At what pressure does BeSO4 (I-4) have a minimum direct gap of 11.080 eV, within 0.030 eV? Calculations with G0W0@PBEsol in VASP 6.6.1 answer this. The geometries used here come from an earlier relaxation with PBEsol. Calculations are available only at the following settings: 0, 1.5, 3 and 4.5 GPa.

The search begins at 0 GPa, with a result of 10.509 eV. Too low a value at the very first setting, which lies at one end of the range, leaves settings on one side only. Of these, 1.5 GPa is tried next and gives 10.734 eV. On a straight line through the previous two results the target falls at about 3.8 GPa. Running at 4.5 GPa, the nearest setting, gives 11.089 eV. The search is complete after three runs, since the result lies within the tolerance.